For HfSeS (P3m1), I searched for the number of layers that sets its band gap to 1.38 eV, within 0.01 eV, using HSE06@PBE in GPAW. All structures were first relaxed with PBE+D3(BJ), and the calculations start from those. I could only run the calculations at 1, 2, 3 and 5 layers, so the answer has to come from those settings.

At 3 layers, the result is 1.42 eV. The value is above the target. With only one point I cannot yet tell the direction, so my second run is at 2 layers, giving 1.46 eV. That made things worse, so the next run is at 5 layers, on the opposite side. It gives 1.38 eV. Since this is within the tolerance, there was no need for another run.

I have gathered all of these runs in the table that follows, listed in the order I ran them.

<table>
<tr><th>layers</th><th>band gap (eV)</th></tr>
<tr><td>3</td><td>1.42</td></tr>
<tr><td>2</td><td>1.46</td></tr>
<tr><td>5</td><td>1.38</td></tr>
</table>